This section identifies which of 11 crystals of space group P-6m2 has an elastic constant C12 of 45.7 GPa, within 6.0 GPa. The elastic constant C12 is calculated for one candidate at a time with PET-OMat-S in UPET 0.3.1.

From earlier calculations, the candidates have the following values of volume per atom.

| candidate | volume per atom (Å³) |
|---|---|
| Co3Pd | 12.145 |
| ScMn6Si3Sn3 | 15.245 |
| SrLiAs | 24.451 |
| TaNb4C5 | 11.724 |
| LiGd2ZnIn2 | 23.924 |
| Ba3Te2Se | 42.143 |
| WMoSb2 | 20.110 |
| Ag2AuSn | 19.968 |
| Sr2Cd5Pt5 | 21.817 |
| Ta2Nb2VN5 | 10.587 |
| AlGaIn2O6 | 11.633 |

For crystals of space group P-6m2, previous results show a lower elastic constant C12 in most cases where the volume per atom is larger. This relation directs the search.

The first candidate is SrLiAs, with an elastic constant C12 of 21.1 GPa. As the result falls short of the target, the next candidate has a smaller volume per atom. This is WMoSb2, at 20.110 Å³, which gives 91.3 GPa. A linear estimate from the last two results puts the target near a volume per atom of 22.930 Å³. The nearest remaining candidate is LiGd2ZnIn2, at 23.924 Å³, which yields 27.8 GPa. Joining the two latest results by a straight line gives a volume per atom of roughly 22.849 Å³ for the target. Among those left, Sr2Cd5Pt5 (21.817 Å³) is nearest, and its result is 52.6 GPa. The search ended without a match. The results so far and the rule that guided the search place the wanted crystal at a volume per atom between 21.817 Å³ and 23.924 Å³, but none of the untried candidates lies in that range. The closest result was that of Sr2Cd5Pt5, at 52.6 GPa.